# Searching crystals that contain gallium for a chosen band gap

Among 12 crystals that contain gallium, we look for one with a band gap of 4.5 eV, within 0.2 eV. We calculate candidates one by one with r2SCAN0 in VASP 6.6.1. The calculations start from crystal structures that PBEsol has already relaxed. We already know the mean atomic mass of every candidate, as the table shows.

| candidate | mean atomic mass (u) |
|---|---|
| Sc3GaN4 (P-43m) | 32.58 |
| GaAl3N4 (P-43m) | 25.84 |
| GaAlAs2 (P-4m2) | 61.64 |
| CaLiGaAs2 (P3m1) | 53.32 |
| GaIn3Cu4O8 (P2/m) | 49.77 |
| ScGaO3 (R-3) | 32.54 |
| GaAlAs2 (Pmn2_1) | 61.64 |
| GaIn3O6 (R3) | 51.02 |
| Ga2AsP (R3m) | 61.34 |
| Sc2AlGaSe6 (R3) | 66.04 |
| GaInSbAs (P2) | 95.31 |
| Ga3SbAsP (P3m1) | 72.80 |

Among crystals that contain gallium, a higher mean atomic mass mostly goes with a smaller band gap, according to earlier results. This guides our next pick.

1. The first candidate is Ga2AsP. It gives 2.8 eV.
2. The value is too low. Next comes GaIn3Cu4O8, whose mean atomic mass of 49.77 u is lower, and it gives 2.8 eV.
3. Since the value lies below the target, we move to a lower mean atomic mass and take Sc3GaN4, at 32.58 u. It yields 4.4 eV.

That value matches the target, 4.5 eV, and the search ends after three runs.